The aim here is to find the share of Cl replaced by Br at which LiCl (rock salt) has a Debye temperature of 365.56 K, within 7.00 K, using PET-MAD-S 1.6 calculations in UPET. The workflow supports runs at the following settings only: 0, 25, 50, 75 and 100 %.

At 75 %, the initial run yields 299.86 K. The result falls short of the target. To establish the direction, a further run is made at 100 %, returning 277.34 K. A linear estimate from the last two results puts the target at roughly 2 %, so the next run is at 0 %. It gives 426.26 K. Drawing a straight line through the two most recent points suggests about 41 %. The closest setting that can be used is 50 %, yielding 330.12 K. The last two runs, joined by a straight line, point to about 32 %. Running at the nearest available setting, 25 %, gives 370.42 K. As this falls within the tolerance, the search is complete after five runs.